There are 15 crystals of two elements to choose from. We want one with a band gap of 0.28 eV, give or take 0.06 eV. We calculate one candidate at a time with r2SCAN in the unnamed plane-wave code. The structures used here come from an earlier relaxation with PBE. The following table lists the mean atomic mass of the candidates, which is already known.

```
candidate  structure  mean atomic mass (u)
V5O12             C2                 26.28
Cr2F5           C2/c                 28.43
Co2Au3          R-3m                141.76
FeMo          P4/mmm                 75.90
SiC           P6_3mc                 20.05
HgSe          P3_221                139.78
Zn3As2      P4_2/nmc                 69.20
Cd2Bi          P-6m2                144.60
Ge4Sn           C2/m                 81.85
GeSn            Pmma                 95.67
Cd4Pt3          C2/m                147.84
Sn3N4         P6_3/m                 58.88
FeCu4           R-3m                 62.01
FeF2          rutile                 31.28
Mo2F5           C2/c                 40.98
```

I used a trend from earlier results for crystals of two elements. In these, a higher mean atomic mass mostly comes with a smaller band gap.

We start with Zn3As2. The result is 0.19 eV.

The result is below the target. The next candidate should have a lower mean atomic mass. We choose Sn3N4, at 58.88 u. It gives 0.30 eV.

That matches the target of 0.28 eV within the tolerance. The search ends with this crystal.